**The volume per atom of Cd4SeS3 (P-43m) as a function of strain along [110] under uniaxial stress**

Using Stillinger-Weber in LAMMPS 22 Jul 2025, we search for the strain along [110] under uniaxial stress that gives Cd4SeS3 (P-43m) a volume per atom of 25.68 Å³, within 0.02 Å³. Calculations were possible only at -1, 0, +1 and +2 %.

The first run, at 0 %, gives 25.53 Å³. The value so far is too low. Since stretching a crystal usually gives it more volume, the next setting should lie on the side that corrects this, so we try +2 %, which gives 25.81 Å³. Drawing a straight line through the last two results, we expect the target at about +1.1 %. The nearest setting we can use is +1 %. It gives 25.67 Å³. That meets the target: at +1 % the value is 25.67 Å³, after three runs in total.